Target: an effective hole mass of 0.318 mₑ for Ga5InN6 (R3), within 0.004 mₑ. The biaxial strain in the (11-20) plane is varied. Runs use PBE in VASP 6.6.1. Runs are available only at -0.8, 0, +0.8 and +1.6 %.

The search starts at −0.8 %. The result is 0.384 mₑ. First run: extreme setting, value too high. Remaining settings lie on one side. Run at +0.8 % gives 0.320 mₑ. This meets the target of 0.318 mₑ. No further runs.